Target: an electron affinity of 4.14 eV, within 0.07 eV, among 12 sheets that contain selenium. Candidates are calculated sequentially with r2SCAN in VASP. Before these calculations, all structures had been relaxed with PBE+D3(BJ). Each candidate's band gap has already been calculated. The values are summarised in the table below.

| candidate | form | band gap (eV) |
|---|---|---|
| MoSe2 | single layer | 1.663 |
| TiSn2Se6 | single layer | 0.000 |
| Ga4TeSe3 | 2 layers | 1.562 |
| Bi2TeSe2 | 3 layers | 0.910 |
| HfSe2 | 4 layers | 0.696 |
| Y2Se3 | single layer | 2.410 |
| Bi2Sb4Te6Se3 | single layer | 1.000 |
| Pt5Se8S2 | single layer | 1.539 |
| Sb2Se3 | 4 layers | 0.940 |
| Bi2Te2Se | single layer | 1.202 |
| Ti2SeS3 | single layer | 0.673 |
| MoSeS | single layer | 1.777 |

In earlier results for sheets that contain selenium, crystals whose band gap is larger mostly have an electron affinity that is smaller. This trend steers the search.

The calculation for MoSe2, the first candidate, yields an electron affinity of 3.83 eV.

As the value falls short of the target, a crystal with a smaller band gap is chosen next. This is Bi2Te2Se, at 1.202 eV, and the result is 4.38 eV.

Linear estimate for the band gap at the target: about 1.403 eV. Nearest remaining candidate: Pt5Se8S2, at 1.539 eV, giving 4.42 eV.

The result for Pt5Se8S2 moved away from the target, contrary to the rule of thumb, so the band gap does not determine the outcome on its own. The search continues. As the value exceeds the target, a crystal with a larger band gap is chosen next. This is Ga4TeSe3, at 1.562 eV, and the result is 4.11 eV.

This is the crystal the search was looking for, so it ends here.